Problem: which of 10 crystals of space group P4_1 has a volume per atom of 13.1 Å³, within 0.1 Å³? We calculate the volume per atom one candidate at a time, with PBE in VASP 6.6.1. The mean atomic mass of each candidate is already known. It is listed below.

```
candidate,mean atomic mass (u)
LaCrBC,53
LaNiB2,55
PrCrC2,54
TmFeBC,62
LaMnC2,54
LaFeB2,54
LaNiBC,55
SmNiB2,58
NdFeC2,56
ErMnBC,61
```

Earlier results for crystals of space group P4_1 show a trend. Those with a higher mean atomic mass mostly have a smaller volume per atom. We use this to guide the choice.

First we take LaCrBC. Its volume per atom is 15.5 Å³. The result exceeds the target. The next candidate should have a higher mean atomic mass. We take TmFeBC, whose mean atomic mass is 62 u, and obtain 12.5 Å³. The linear estimate gives a mean atomic mass of 60 u. The best match left is ErMnBC, at 61 u. The calculation gives 13.1 Å³. The value matches the target within the tolerance. This crystal is the one sought, found after three runs.